## Search over biaxial strain in the (100) plane for a wanted volume per atom of Ga2In2Te3Se (Fmm2)

The biaxial strain in the (100) plane at which the volume per atom of Ga2In2Te3Se (Fmm2) reaches 29.45 Å³, within 0.10 Å³, was determined by calculations with PBE in VASP 6.6.1. Only -3, -1.5, 0, +1.5 and +3 % are available as settings for these runs.

A first run was made at 0 % and gave 30.12 Å³. The run so far gave a value that is too high, and stretching a crystal usually gives it more volume. This points towards −1.5 %, which was run next and gave 29.40 Å³. The tolerance is met by this value, so the search was concluded.